### Setting biaxial strain in the (0001) plane so that Mn3Ni3SbP2 (P-6) has the wanted volume per atom

Question: at which biaxial strain in the (0001) plane does the volume per atom of Mn3Ni3SbP2 (P-6) reach 12.7 Å³, within 0.1 Å³? Answered with MACE-MPA-0 calculations in MACE 0.3.16. Only the settings -1.2, 0, +1.2 and +2.4 % are open for runs.

At +1.2 % the calculation gives 13.0 Å³.

The last result is too high, and stretching a crystal usually gives it more volume. The next run therefore uses 0 % and gives 12.9 Å³.

The last step moved toward the target but fell short, so −1.2 % is next. It gives 12.7 Å³.

This is within the tolerance, so the search ends.